## Setting the minimum direct gap of MgGeO3 (P4mm) through the choice of pressure

Using Quantum ESPRESSO 7.5 with revPBE+D3(BJ), we change the pressure for MgGeO3 (P4mm) until its minimum direct gap lies within 0.01 eV of 2.64 eV. No setting other than 0, 0.5, 1 and 1.5 GPa can be run.

The first run, at 1 GPa, gives 2.67 eV. The value is too high, and with only one run the direction is open, so a second run is made at 0.5 GPa. Result: 2.64 eV. The result is close enough to 2.64 eV, and the search ends here.